## Worked example: the biaxial strain in the (111) plane at which Si (diamond) reaches a given band gap

We wish to know the biaxial strain in the (111) plane at which the band gap of Si (diamond) comes to 0.60 eV, give or take 0.01 eV. Calculations with r2SCAN, carried out in VASP, will settle the question. Only the settings 0, +1.5, +3 and +4.5 % can be computed. Intermediate values are not available.

Starting at +4.5 %, the result is 0.50 eV. With the first run made at a limit of the range and its value too low, settings on only one side are left for consideration. +3 % is selected next. The result is 0.60 eV. We are within the tolerance, so the search is complete.